At which pressure does the mean nearest-neighbour distance of Hf2SeS3 (P3m1) reach 2.5158 Å, within 0.0020 Å? I answered this with PBE+D3(BJ) calculations in VASP. I have 0, 2, 4 and 8 GPa to choose from when setting up runs, and nothing in between.

At 0 GPa the result is 2.5572 Å.

The result so far is too high. Since pressure usually brings the atoms closer together, I moved to 2 GPa, which gives 2.5450 Å.

By a straight line through the two latest results the target lies at about 6.8 GPa. At 8 GPa, the closest available, I get 2.5151 Å.

The target of 2.5158 Å is met within the tolerance, and the search stops.